At which biaxial strain in its plane does the minimum direct gap of HfTeS (single layer) come to 1.141 eV, within a tolerance of 0.010 eV? This is established through calculations with r2SCAN using GPAW 26.7.0. Calculations can be performed only at the following settings: 0, +0.75, +1.5 and +2.25 %.

A first calculation is carried out at 0 % and returns 1.064 eV. At the limit of the range the value obtained was lower than required. The search therefore moves inward to +1.5 %, for which the calculation gives 1.214 eV. According to a linear estimate from the last two runs, the target lies at about +0.77 %. The calculation is carried out at +0.75 %, the nearest available setting, and produces 1.143 eV. The value falls within the accepted tolerance, which brings the search to an end after three runs.